## Target density of MgGaAgPt (F-43m) and the corresponding pressure

The question is at which pressure the density of MgGaAgPt (F-43m) comes to 10.73 g/cm³, within 0.03 g/cm³. It was answered by calculations with PET-OMAD-S using UPET 0.3.1. Only the values 0, 2, 4 and 8 GPa can be sampled in the calculations.

Initially, a value of 10.40 g/cm³ was obtained at 0 GPa. Because pressure raises the density, a value that is too low indicates on which side the next setting should lie. Accordingly, 2 GPa was tried, with a result of 10.57 g/cm³. A linear estimate from the last two runs places the target near 3.9 GPa. The run was made at 4 GPa, the closest setting available, and gave 10.73 g/cm³. The value agrees with the target of 10.73 g/cm³ within the tolerance, and the search was therefore stopped after three runs.